Task: among 10 crystals of space group Pn-3m, identify one whose elastic constant C11 is 71.9 GPa to within 4.0 GPa. The elastic constant C11 is obtained with MACE-MPA-0 calculations in MACE 0.3.16, one crystal at a time.

The following table lists the volume per atom for each candidate, taken from earlier calculations.

```
candidate  volume per atom (Å³)
Pd2Si3Ge                   17.1
Na2O                       21.1
Rb3LiO2                    24.0
In2O                       22.2
Ni2Si3Ge                   14.1
Hg3P2                      25.6
Ag2O                       18.8
Ru2Si3Ge                   15.8
Cu2O                       13.2
K3LiO2                     20.2
```

Among crystals of space group Pn-3m, a larger volume per atom has mostly gone with a lower elastic constant C11 in earlier results, and we use this to choose.

Candidate 1 is Ru2Si3Ge, with an elastic constant C11 of 128.4 GPa. The result is too high, so a crystal with a larger volume per atom comes next: K3LiO2, with a volume per atom of 20.2 Å³. It gives 69.9 GPa. The result agrees with the target of 71.9 GPa within the tolerance, so this is the crystal sought.